## Finding the share of Si replaced by C that gives Si (diamond) a chosen density

At which share of Si replaced by C does the density of Si (diamond) reach 2.84 g/cm³, within 0.06 g/cm³? Calculations with MEAM in LAMMPS 22 Jul 2025 answer this. Calculations are available only at the following settings: 0, 37.5, 50 and 100 %.

The first run, at 100 %, gives 3.55 g/cm³. Since the first run already sat at one end of the range of settings and its value was too high, the remaining candidates all lie on one side of it. Of these, 37.5 % comes next, and it gives 2.86 g/cm³. This lies close enough to the target, and we stop here.